Finding the pressure that gives Hf2TiO6 (P-3m1) a chosen lattice parameter a

We want the pressure at which Hf2TiO6 (P-3m1) has a lattice parameter a of 3.490 Å, within 0.005 Å. To find it, runs are made with CHGNet 0.3.0 in the chgnet package. Calculations can be run only at the following settings: 0, 5, 10, 15 and 20 GPa.

At 20 GPa, the starting point, the result is 3.470 Å. So far the result is too low. Given that pressure usually shortens the lattice parameters, the setting on the side indicated is 10 GPa, and it yields 3.508 Å.

The last two points, joined by a straight line, reach the target at about 14.7 GPa. The closest available setting, 15 GPa, gives 3.487 Å. The value lies inside the tolerance, so the search finishes with three runs.